# Finding the biaxial strain in the (0001) plane that gives Ta4VN5 (P-6m2) a chosen strain normal to the plane

For Ta4VN5 (P-6m2), we searched for the biaxial strain in the (0001) plane at which the strain normal to the plane equals −0.258 % to within 0.060 %, using SCAN as implemented in VASP 6.6.1. Runs could be performed only at -1.6, -0.8, +0.8 and +1.6 %.

The first run, at −1.6 %, gives 0.615 %. Our value is too high. We know that a crystal that is stretched in a plane usually gets thinner across it, so the next setting to try is +0.8 %, and it yields −0.286 %. This value is close enough to the target of −0.258 %, and no further runs are needed. Between the runs, an interpolated estimate for exactly −0.258 % is about +0.725 %.